The maximum zone-centre phonon frequency without LO shift of 9 crystals of space group P4_2/mmc is calculated one by one with PBEsol in SIESTA 5.4.2 until one comes within 10.0 cm⁻¹ of 608.2 cm⁻¹. The table below collects the mean nearest-neighbour distance of the candidates, as found in earlier calculations.

| candidate | mean nearest-neighbour distance (Å) |
|---|---|
| PtO | 2.0372 |
| CuO | 1.9326 |
| CoO | 1.8596 |
| PdO | 2.0244 |
| NaO | 2.1070 |
| CuS | 2.2835 |
| NiO | 1.8672 |
| CuSe | 2.4205 |
| AgO | 2.1279 |

Since earlier results for crystals of space group P4_2/mmc show that those with a larger mean nearest-neighbour distance mostly have a lower maximum zone-centre phonon frequency without LO shift, the mean nearest-neighbour distance of each candidate offered a guide to where its maximum zone-centre phonon frequency without LO shift would lie.

The first result is that of CuSe: 269.3 cm⁻¹. The result lies below the target. The next candidate therefore has a smaller mean nearest-neighbour distance: CuO, at 1.9326 Å, which gives 547.7 cm⁻¹. With the value too low, a candidate with a smaller mean nearest-neighbour distance follows. CoO, whose mean nearest-neighbour distance is 1.8596 Å, gives 611.0 cm⁻¹. With this, the search has found the crystal it was looking for after three runs.